Here the task is to tune the biaxial strain in the (0001) plane until the band gap of Cd3SeS2 (P3m1) is 0.638 eV, within 0.004 eV. The runs are done with PBE in VASP 6.6.1. The available runs cover -3, -2, -1 and 0 %, and no other settings.

We start at 0 % and get 0.658 eV.
Our first run sat at the end of the range of settings, and its value came out too high. Only settings on one side remain, so we try −2 % next, which gives 0.611 eV.
The linear estimate from the last two runs is about −0.9 %. Of the available settings, −1 % is nearest. It gives 0.639 eV.
We are within the tolerance now, so the search stops here after three runs.